# Locating a target mean nearest-neighbour distance for Cs2RbI3 (I4/mmm) by scanning the strain along [001] under uniaxial stress

Using MACE 0.3.16 at the MACE-MPA-0+D3(BJ) level, we search for the strain along [001] under uniaxial stress that brings the mean nearest-neighbour distance of Cs2RbI3 (I4/mmm) to 3.739 Å within 0.005 Å. Within this study, simulations are restricted to -1.5, 0, +1.5 and +3 %.

Starting from 0 %, the result is 3.714 Å.
The value so far is too low. Since stretching a crystal usually moves its atoms apart, the next run uses +1.5 % and gives 3.742 Å.
Since this matches the target of 3.739 Å within the tolerance, no further runs are needed.
The interpolated setting for exactly 3.739 Å is about +1.34 %.